Finding a crystal with a target transverse speed of sound among crystals of space group P4/mmm that contain silicon

Here the search runs over crystals, not settings: 15 crystals of space group P4/mmm that contain silicon, each calculated in turn with PET-OMAD-S in UPET 0.3.1, until one has a transverse speed of sound of 3.9 km/s within 0.1 km/s. Each candidate's mean atomic mass is already available:

\begin{tabular}{lr}
\hline
candidate & mean atomic mass (u) \\
\hline
Mg4SiPb & 55 \\
V2SiC & 35 \\
HfWSi2 & 105 \\
Ta2SiC & 100 \\
W2SiC & 102 \\
Hf2SiC & 99 \\
SrMg4Si3 & 34 \\
Mg4SiSn & 41 \\
CoNiSi4 & 38 \\
Pt8SiGe3 & 151 \\
Co2IrSi3 & 66 \\
ZrSiCN & 36 \\
NiIrSi4 & 61 \\
Nb2SiC & 56 \\
ZnRu2Si & 74 \\
\hline
\end{tabular}

We can use a trend from earlier results: in crystals of space group P4/mmm that contain silicon, a higher mean atomic mass usually comes with a lower transverse speed of sound. Candidate one is Hf2SiC, and its transverse speed of sound is 2.8 km/s. The result is below the target, so we move to a lower mean atomic mass. The crystal NiIrSi4, at 61 u, gives 2.7 km/s. NiIrSi4 does not follow the rule of thumb, since its result is further from the target. So mean atomic mass is only a rough guide, and the search continues. Since the value is too low, the next candidate has a lower mean atomic mass: SrMg4Si3 with 34 u, giving 3.9 km/s. That is close enough to the target of 3.9 km/s, so this crystal is the answer.